### Selecting crystals of four elements by minimum direct gap

The search looks among 9 crystals of four elements for one with a minimum direct gap of 4.3 eV ± 0.1 eV. Candidates are calculated one by one with HSE06 in VASP 6.6.1. Crystal structures were taken from earlier PBE relaxations. Already available is the mean atomic mass of every candidate, as shown below.

```
candidate   structure  mean atomic mass (u)
Cs2Ga2SO3        R-3m                 60.67
Cs2TlBiBr6      Fm-3m                115.86
CaLa4HgSe8        I-4                102.01
CsLaZr2O6        Amm2                 55.03
Cd3HgSeS3        P3m1                 89.12
La2ScAlO6      P4/mmm                 44.58
LaScAl2O6       P-3m1                 33.38
Cs2CuAsBr6      Fm-3m                 88.37
ZrTi2GeO8          P2                 32.30
```

Within crystals of four elements, earlier results link a higher mean atomic mass to a smaller minimum direct gap in most cases. Candidates are chosen with this in mind.

We start with Cd3HgSeS3: 1.3 eV. The result falls short of the target. Moving to a lower mean atomic mass, we take ZrTi2GeO8 (32.30 u), which gives 4.3 eV. This is the crystal the search was looking for.